Using PBE in Quantum ESPRESSO, I calculate the longitudinal speed of sound of 9 crystals of four elements one at a time until one gives 10.942 km/s within 0.100 km/s. Below, the candidates are listed with their known mean atomic mass.

```
candidate  structure  mean atomic mass (u)
MgZn2HgS4       P3m1                 60.49
Mg2ZnCdO4       P3m1                 36.30
Al4SbAsP2        R3m                 45.82
AlGaInSb3       P3m1                 96.13
Sr6BiSbN2      Fm-3m                 88.45
AlGaInP3        P3m1                 50.74
AlGaInAs3       P3m1                 72.72
AlB2PN2         P3m1                 17.93
Ca6SiCO2       Fm-3m                 31.26
```

For crystals of four elements, a higher mean atomic mass has mostly gone with a lower longitudinal speed of sound in earlier results, and this guided my choice.

The first candidate is AlGaInP3, with a longitudinal speed of sound of 5.823 km/s.

Since the value is below the target, I choose AlB2PN2, whose mean atomic mass is lower at 17.93 u. Its result is 10.950 km/s.

With this result, the search is complete. This is the crystal I was after.